Selecting from crystals of three elements by minimum direct gap

Which of 11 crystals of three elements has a minimum direct gap of 0.753 eV, within 0.070 eV? We calculate the minimum direct gap for one candidate at a time, with r2SCAN+D3(BJ) in the unnamed code. PBE+D3(BJ) provides the relaxed structures. The calculations here start from them. The table gives the known mean atomic mass of each candidate.

| candidate | mean atomic mass (u) |
|---|---|
| HfNCl (R-3m) | 76 |
| GaIn3Se4 (Cm) | 91 |
| AuBiBr4 (Cmmm) | 121 |
| Sb4Te3Se3 (Pm) | 111 |
| W2Se3S (Cm) | 106 |
| SnSeS (P3m1) | 77 |
| BiSbS3 (Cm) | 85 |
| Hf2Se3S3 (Pm) | 86 |
| Sc2H3Br3 (R32) | 42 |
| MoSeS (Cm) | 69 |
| Ga3Te2Se (Cm) | 91 |

The choice follows a trend from earlier results for crystals of three elements: a higher mean atomic mass mostly comes with a smaller minimum direct gap.

1. The search begins with MoSeS, at a minimum direct gap of 1.283 eV.
2. The result lies above the target. The next candidate needs a higher mean atomic mass. We take BiSbS3 (85 u) and get 0.908 eV.
3. Too high. GaIn3Se4 has a higher mean atomic mass, 91 u. Its result is 0.728 eV.

This crystal fits the target of 0.753 eV. We end the search here.